Which of 11 crystals with the rock-salt structure has a Young's modulus of 445.4 GPa, within 20.0 GPa? The Young's modulus is calculated with LDA in GPAW, one candidate at a time.

Earlier calculations give the following mean nearest-neighbour distance for the candidates.

```
candidate  mean nearest-neighbour distance (Å)
ScN                                      2.211
SrO                                      2.538
CrN                                      1.996
VC                                       2.045
GeTe                                     2.924
InP                                      2.705
TiN                                      2.089
ScP                                      2.600
ScAs                                     2.678
ZrSi                                     2.652
SnSe                                     2.938
```

Earlier results for crystals with the rock-salt structure show that those with a larger mean nearest-neighbour distance mostly have a lower Young's modulus. This guides the choice here.

1. The search starts with ScP, which gives 175.2 GPa.
2. The result falls short, so the search moves to a smaller mean nearest-neighbour distance: TiN (2.089 Å) yields 522.2 GPa.
3. A straight line through the last two results puts the target at a mean nearest-neighbour distance of about 2.202 Å. Of those left, ScN comes nearest (2.211 Å) and gives 424.4 GPa.

No match found. The expected mean nearest-neighbour distance runs from 2.089 Å to 2.211 Å, based on the results so far and the search rule. No untried candidate lies in this interval. The nearest result was that of ScN, at 424.4 GPa.